### Adjusting the strain along [100] under uniaxial stress to reach a set mean nearest-neighbour distance in Si3Ge3SnC (Cm)

We sought the strain along [100] under uniaxial stress at which the mean nearest-neighbour distance of Si3Ge3SnC (Cm) reaches 2.1689 Å to within 0.0004 Å, using GFN1-xTB calculations in tblite. Runs are available at -1, 0, +1 and +2 % and at no other settings.

The first calculation, at 0 %, gave 2.1715 Å. It is known that stretching a crystal usually moves its atoms apart. With the current value too high, the search moved to -1 %, where the result was 2.1688 Å. The result is within the tolerance, and no further runs were needed. In total the search took two runs.